# Density of ZrTiN2 (P4/mmm) and the biaxial strain in the (001) plane required for a given value

Calculations with MACE-MPA-0 in MACE 0.3.16 are carried out at several values of the biaxial strain in the (001) plane until the density of ZrTiN2 (P4/mmm) lies within 0.02 g/cm³ of 6.34 g/cm³. The available runs are limited to the settings -2.4, -1.2, 0, +1.2 and +2.4 %.

At 0 %, the starting point, the result is 6.23 g/cm³. The value so far is too low. Since stretching a crystal usually lowers its density, the next setting is −2.4 %, which gives 6.45 g/cm³. From the last two runs, a linear estimate puts the target at about −1.2 %. At −1.2 %, the nearest setting to this, the result is 6.34 g/cm³. That result lies within the tolerance, and the search is complete.

The complete sequence of runs is tabulated below.

```
strain (%),density (g/cm³)
0,6.23
-2.4,6.45
-1.2,6.34
```